The minimum direct gap of films with (100) faces and the search for a target value

Using r2SCAN in GPAW 26.7.0, we calculate the minimum direct gap of 9 films with (100) faces one by one until a value of 3.903 eV, within 0.100 eV, is found. The following table gives the mean nearest-neighbour distance for each candidate. All values come from earlier calculations.

```
candidate        crystal structure    film  mean nearest-neighbour distance (Å)
NaAlSi(100)                 P4/nmm   8.2 Å                               2.6951
Al2BAsP2(100)                I-4m2   7.3 Å                               2.1848
GaB2As3(100)                  Imm2   7.2 Å                               2.1111
AlIn2As3(100)                I-4m2  10.5 Å                               2.5398
Cd2SeS(100)                 Pmn2_1   8.4 Å                               2.5196
LiC(100)                      Immm  10.9 Å                               1.7189
BaCdAsF(100)                P4/nmm   6.6 Å                               2.6139
Na2TeO3(100)                  Pma2   5.3 Å                               2.0702
Tl2CdGeTe4(100)              I-42m  12.5 Å                               2.8566
```

For films with (100) faces, earlier results indicate that the minimum direct gap is mostly smaller where the mean nearest-neighbour distance is larger. The choice of candidates follows this trend.

1. Starting with Na2TeO3(100), we obtain a minimum direct gap of 3.614 eV.
2. We are below the target, so a crystal with a smaller mean nearest-neighbour distance comes next. For LiC(100), with 1.7189 Å, the value is 3.845 eV.

This crystal therefore meets the target of 3.903 eV within the tolerance, and the search ends after two runs.